The target is a band gap of 0.298 eV for YPtSb (half-Heusler), within 0.020 eV. We calculate with PBEsol in GPAW 26.7.0 to locate the share of Y replaced by Lu that gives it. Runs are available at 0, 25, 50 and 100 % and at no other setting.

We start at 100 % and obtain 0.000 eV.

With the first run at an end setting already too low, the search continues in the one direction left open. It tries 50 % and obtains 0.192 eV.

Drawing a straight line through the last two results places the target near 22 %. We take 25 %, the nearest setting we can use, and obtain 0.302 eV.

That meets the target of 0.298 eV within the tolerance, and the search stops after three runs.